Using PET-OMAD-S in UPET 0.3.1, we determine the biaxial strain in the (100) plane at which Si3Ge3N8 (Cc) attains a volume per atom of 11.46 Å³, to within 0.02 Å³. We compute this quantity only at -1, 0, +1 and +2 %.

At +1 %, the calculation yields 11.61 Å³.

So far the value is too high. The known trend that stretching a crystal usually gives it more volume points toward 0 %, and the run there produces 11.46 Å³. This run satisfies the tolerance and completes the search.